The strain along [100] under uniaxial stress at which the transverse strain of Al2Ga2BiAs3 (Pm) reaches 0.121 %, within 0.020 %, was sought by calculations at the RPBE level with SIESTA. Only the settings -1, -0.5, +0.5 and +1 % can be used for the runs.

Initially, +0.5 % was used, and -0.110 % was obtained. A value that is too low has been obtained up to this point. Since a crystal that is stretched in one direction usually shrinks across it, the setting -0.5 % is selected next, and the result is 0.113 %. The target of 0.121 % is thus met within the tolerance, and the search is ended after two runs.